The aim is to find the biaxial strain in the (100) plane at which Bi2Sb4Te8Se (Cm) has a volume per atom of 34.22 Å³ to within 0.07 Å³. Each run is an r2SCAN+D3(BJ) calculation in VASP 6.6.1. Runs are restricted to 0, +1.5, +3 and +4.5 %, with no intermediate settings possible.

We start at +1.5 % and obtain 33.37 Å³.

The search moves to +4.5 %, because the value is too low and stretching a crystal usually gives it more volume. The result there is 34.18 Å³. That matches the target of 34.22 Å³ within the tolerance, and the search stops here.